# Selection among crystals of three elements of a crystal with a prescribed minimum direct gap

One of 9 crystals of three elements with a minimum direct gap of 4.87 eV, within a tolerance of 0.10 eV, is sought. The candidates are calculated in turn with optB88-vdW, using VASP 6.6.1. Prior to these calculations, the structures had been relaxed with PBE. The table below lists the known mean atomic mass of each candidate.

| candidate | structure | mean atomic mass (u) |
|---|---|---|
| Li2HfN2 | P-3m1 | 44.1 |
| Sc3GaO6 | R3 | 30.1 |
| Si2GeO6 | C2 | 25.0 |
| MgSiO3 | C2/m | 20.1 |
| Hf2GeO6 | C222 | 58.4 |
| AlBO3 | R-3c | 17.2 |
| TiSiC2 | P6_3mc | 25.0 |
| BiVO4 | Pbcn | 54.0 |
| AgAu3S2 | C2/m | 127.1 |

The selection makes use of the observation, from earlier results for crystals of three elements, that a higher mean atomic mass is mostly accompanied by a smaller minimum direct gap. The first candidate is TiSiC2, for which a minimum direct gap of 1.22 eV is obtained. To raise the result, a crystal with a lower mean atomic mass is required, and AlBO3, with 17.2 u, is selected. It gives 6.05 eV. From a straight line through the two most recent results, a mean atomic mass of about 19.1 u is expected to meet the target. The next candidate is MgSiO3, whose mean atomic mass of 20.1 u comes closest, and the result is 4.84 eV. This crystal is therefore the one that was sought, and the search ends.